# A search among point defects in crystals that contain carbon for a given change in volume per atom

The goal was to identify which of 14 point defects in crystals that contain carbon has a change in volume per atom of 2.357 % to within 0.100 %. For this purpose, the change in volume per atom was calculated with GFN1-xTB in tblite, one candidate after another. The following table gives, for each candidate, the distance to the site's neighbours known from earlier calculations.

```
candidate   crystal structure                      defect  mean distance to neighbours (Å)
Si5SnC6                    Cm  Ge-doped, cell of 36 atoms                             2.03
Ti4WC5                   R-3m                        5% S                             2.27
GeC7                    P-43m  Sn-doped, cell of 64 atoms                             1.92
TiC                 rock salt   B-doped, cell of 32 atoms                             2.18
C                     diamond  Sb-doped, cell of 54 atoms                             1.89
Si6SnC7                   R3m                     4.76% P                             2.24
Si7SnC8                    Pm                     12.5% N                             1.94
Si5PbC6                    Cm   P-doped, cell of 24 atoms                             1.91
Si3SnC4                   R3m  In-doped, cell of 32 atoms                             2.17
Si3Ge5Sn3C               P3m1  Sb-doped, cell of 36 atoms                             2.67
Ti6CN5                   C2/m                       10% O                             2.15
Si4PbC5                   I-4                        5% N                             1.97
Ti5WC6                   C2/m   B-doped, cell of 36 atoms                             2.17
Ti2C                     R-3m   O-doped, cell of 36 atoms                             2.14
```

Earlier results for point defects in crystals that contain carbon show that those with a larger distance to the site's neighbours mostly also have a larger change in volume per atom, and this trend guided the choice among the candidates. The initial calculation, for O-doped Ti2C, gives -0.097 %. The value falls short of the target, and we therefore selected Ti4WC5 with 5% S, whose distance to the site's neighbours of 2.27 Å is larger. Its calculation gives 2.323 %. With agreement within the tolerance, this crystal is the one sought, found after two runs.